**A target volume per atom for MgSnO2 (Imma): search over the pressure**

The volume per atom of MgSnO2 (Imma) is to be brought to 14.9 Å³, within 0.1 Å³. The required pressure is found by runs with PBE+D3(BJ), done in VASP. Runs are possible only at 0, 2, 4 and 8 GPa.

First, 0 GPa is tried. It gives 16.4 Å³. The present value is too high. The side to search is set by a known relation: pressure lowers the volume per atom. Accordingly 4 GPa is used. It yields 14.9 Å³. The result is close enough to 14.9 Å³, and the search is complete.